Reaching a target mean nearest-neighbour distance in C (diamond) by varying the strain along [001] under uniaxial stress

The task is to find the strain along [001] under uniaxial stress that brings the mean nearest-neighbour distance of C (diamond) to 1.544 Å, within 0.001 Å. Each run is a PBEsol calculation in Quantum ESPRESSO. Runs are available only at -1, 0, +1 and +2 %.

The starting point is 0 %. There the value is 1.540 Å.

At this point the value is too low. A known fact helps here: stretching a crystal usually moves its atoms apart. It points the search toward +1 %. The value for +1 % is 1.544 Å. The target was 1.544 Å. This result lies within the tolerance, so we stop after two runs.